## How we set the density of AlRu (CsCl type) by changing the pressure

What we set out to find was the pressure that brought the density of AlRu (CsCl type) to 9.14 g/cm³ within 0.05 g/cm³, using LDA calculations in the unnamed plane-wave code. Only the settings -2, -1, 0, 0.9, 2.1, 4.5, 9, 15, 22.5 and 30 GPa are admissible for the calculations.

The first run, at 0 GPa, gave 8.25 g/cm³. Since pressure raises the density, and our value was too low, we went to 0.9 GPa next. It came out at 8.28 g/cm³. We drew a straight line through the last two points, which hit the target near 26.70 GPa. We ran at 30 GPa, the closest setting we had, and got 9.15 g/cm³. This result was close enough to the target of 9.14 g/cm³, and the search ended after three runs.